Which of 12 crystals of space group P-3m1 comes to a longitudinal speed of sound of 3.569 km/s, within 0.200 km/s, was determined through successive PET-MAD-S 1.6 calculations in UPET 0.3.1, one candidate per run.

The candidates are listed below together with their known mean atomic masses.

\begin{tabular}{lr}
\hline
candidate & mean atomic mass (u) \\
\hline
Ba3TiSn2O9 & 56.1 \\
KTlBr2 & 100.8 \\
InAuPd2 & 131.2 \\
TaAl5 & 52.6 \\
K2AgBr3 & 71.0 \\
CsTlBr2 & 124.3 \\
HfTa2N3 & 97.1 \\
Ru3WN4 & 67.9 \\
Ti3Ta3Al2C4 & 65.7 \\
TiMoN2 & 43.0 \\
Cd2PbSe2S & 103.7 \\
NbMo3N4 & 54.6 \\
\hline
\end{tabular}

In earlier results for crystals of space group P-3m1, the longitudinal speed of sound mostly falls as the mean atomic mass rises, and this relation guided which candidate came next.

1. Starting with Ru3WN4, the calculation gives a longitudinal speed of sound of 5.159 km/s.
2. This is too high, so a crystal with a higher mean atomic mass is taken next: HfTa2N3, with a mean atomic mass of 97.1 u. It gives 5.135 km/s.
3. Too high a value calls for a higher mean atomic mass, so CsTlBr2, with 124.3 u, follows and gives 2.152 km/s.
4. From the last two results, a linear estimate points to a mean atomic mass of about 111.4 u. Among the crystals not yet calculated, Cd2PbSe2S lies nearest, at 103.7 u, and gives 3.687 km/s.

This crystal is therefore the one that was sought, and the search ended there.